### Setting the band gap of Sb2SeS2 (single layer) by means of the biaxial strain in its plane

I searched for the biaxial strain in its plane at which the calculated band gap of Sb2SeS2 (single layer) equals 1.21 eV within 0.01 eV. All runs used r2SCAN in VASP. I could run the calculations only at the following settings: -1.5, 0, +1.5 and +3 %.

The first run, at +1.5 %, gave 1.14 eV. As the result was below the target and its direction of change was not yet known, I tried -1.5 % next and obtained 1.30 eV.

According to a linear estimate, the target lies at about +0.2 %. The run at 0 %, as close to this as the settings allow, gave 1.21 eV. The result meets the target of 1.21 eV within the tolerance, which ended the search after three runs.